Calculations with PBE+D3(BJ) in GPAW are used to establish the biaxial strain in the (001) plane that gives NaAgSe (P4/nmm) an in-plane stress of 0.92 GPa, to within 0.10 GPa. Runs are limited to the following settings: -1.5, -0.75, +0.75 and +1.5 %.

The initial run is carried out at -0.75 % and gives -0.56 GPa.

The current value being too low, the next setting is taken on the side indicated by the fact that more stretching needs more tensile stress. At +0.75 %, 0.50 GPa is found.

On a straight line through the last two results the target lies near +1.34 %. This is approximated by +1.5 %, which gives 0.95 GPa.

Agreement with the target within the tolerance is reached, and the search is closed, three runs having been made.